We seek, among 13 crystals of four elements, one with a minimum direct gap of 0.87 eV (tolerance 0.10 eV). Candidates are calculated one by one with LAK in VASP. The geometries used here come from relaxations with PBE.

The candidates are listed below with their mean atomic mass, which is known beforehand.

```
candidate	structure	mean atomic mass (u)
Pb3TeSeS	Imm2	143.37
MgMoPb2O6	Fm-3m	63.06
SrZr3Pb2O9	P4/mmm	61.31
Al2GaBN4	Pm	23.82
Sc2Ga2InN5	R-3m	41.42
Cs2GeSnI6	P4/m	121.86
Zn3Cd2TeSe4	Imm2	86.44
LaLu2AlO6	P3m1	61.18
Al6GaAs6N	Imm2	49.65
SrSc2SnO6	R32	39.22
HfTiPb2O6	R3m	73.68
BaPbSO	R3m	98.15
Al2GaIn2Sb5	Imm2	96.21
```

We are guided by earlier results for crystals of four elements: where the mean atomic mass is higher, the minimum direct gap is mostly smaller. Starting with SrSc2SnO6, the calculated minimum direct gap is 2.04 eV. Since the value exceeds the target, we choose a higher mean atomic mass: HfTiPb2O6 (73.68 u), which gives 3.34 eV. The result for HfTiPb2O6 moved away from the target, against the rule of thumb, so the mean atomic mass is not all that counts. The search continues. Since the value exceeds the target, we choose a higher mean atomic mass: Pb3TeSeS (143.37 u), which gives 0.91 eV. This crystal therefore meets the requirement, which ends the search.